The task is to find, among 9 films with (110) faces that contain oxygen, one with an ionisation energy of 3.858 eV ± 0.100 eV. The candidates are calculated one after another with PBEsol in VASP.

The band gap of each candidate is known from earlier calculations and is listed below.

| candidate | crystal structure | film | band gap (eV) |
|---|---|---|---|
| ZrHfO4(110) | I4_1/a | 3.6 Å | 3.65 |
| MgVO3(110) | Cmcm | 18.6 Å | 0.43 |
| ZrO2(110) | I4_1/amd | 7.1 Å | 3.25 |
| CaV2O6(110) | C2/m | 13.7 Å | 2.56 |
| Be3Te2O(110) | – | 12 Å, O at the surface | 0.64 |
| HfO2(110) | I4_1/amd | 5.6 Å | 3.89 |
| Mg2ZnSnO4(110) | I4mm | 4.3 Å | 2.05 |
| NaAgO(110) | I4/mmm | 13.2 Å | 1.45 |
| La2YCu3O6(110) | C2/m | 10.8 Å | 2.28 |

Among films with (110) faces that contain oxygen, earlier results show a common trend: the larger the band gap, the higher the ionisation energy, in most cases. This trend directs the search. For ZrHfO4(110), chosen first, the result is 6.135 eV. A candidate with a smaller band gap should bring the value down. The next one is Mg2ZnSnO4(110), whose band gap is 2.05 eV, and it gives 4.825 eV. From a linear estimate, the target corresponds to a band gap of roughly 0.87 eV. We therefore calculate Be3Te2O(110), whose band gap of 0.64 eV is nearest to this, and obtain 4.577 eV. The result is above the target. The next candidate should have a smaller band gap, and MgVO3(110) (band gap 0.43 eV) gives 3.887 eV. The search ends here after four runs: this crystal meets the target.